Finding the biaxial strain in the (11-20) plane that gives TaSi2 (P6_222) a chosen mean nearest-neighbour distance

Task: find the biaxial strain in the (11-20) plane at which TaSi2 (P6_222) has a mean nearest-neighbour distance of 2.5706 Å, give or take 0.0020 Å. Each run uses PBE in GPAW 26.7.0. Calculations can be run at -2.25, -1.5, -0.75 and 0 %, and at no other setting.

To begin, we take 0 %. This yields 2.5860 Å. So far the value is too high. Since stretching a crystal usually moves its atoms apart, the search moves to -0.75 %. The result is 2.5700 Å. This is within the tolerance, so the search ends. If the runs are interpolated, exactly 2.5706 Å falls at about -0.722 %.